Protocol: selecting one of the crystals that contain zinc by its volume per atom

I want to find, among 14 crystals that contain zinc, one with a volume per atom of 21.901 Å³, within 0.500 Å³. I compute the candidates one after another with PBE in GPAW. For every candidate I already have the mean atomic mass:

| candidate | structure | mean atomic mass (u) |
|---|---|---|
| ZnWO4 | P2/c | 52.20 |
| Zn2Hg2TeS3 | P3m1 | 94.47 |
| ZnSnO3 | C2/m | 46.42 |
| Zn5SnSe3S3 | P3m1 | 64.89 |
| ZnAlIn | P4mm | 69.06 |
| ZrVZn | Imma | 69.18 |
| Zn2PbSb | Pm | 114.93 |
| Zn3CdSe2S2 | P3m1 | 66.33 |
| Zn2SeS | P3m1 | 60.45 |
| ZnCd3Se2S2 | P3m1 | 78.08 |
| YZn5 | P6/mmm | 69.30 |
| Zn2SeS | P-4m2 | 60.45 |
| LiZn3B | P6/mmm | 42.78 |
| ZnCd2Ag4Pd | R-3m | 103.51 |

Among crystals that contain zinc, a higher mean atomic mass has mostly gone with a larger volume per atom in earlier results. I let this guide my choice. The first candidate is Zn2Hg2TeS3, which gives 25.603 Å³. The last value is too high. I continue with ZnCd3Se2S2, whose mean atomic mass of 78.08 u is lower, and get 26.190 Å³. The result for ZnCd3Se2S2 went against the expected direction, so the mean atomic mass is not all that matters. I carry on with the search. With the result above the target, I go to a lower mean atomic mass and calculate Zn2SeS (P3m1) (60.45 u). It gives 21.787 Å³. This crystal is the one I was looking for, so the search ends here.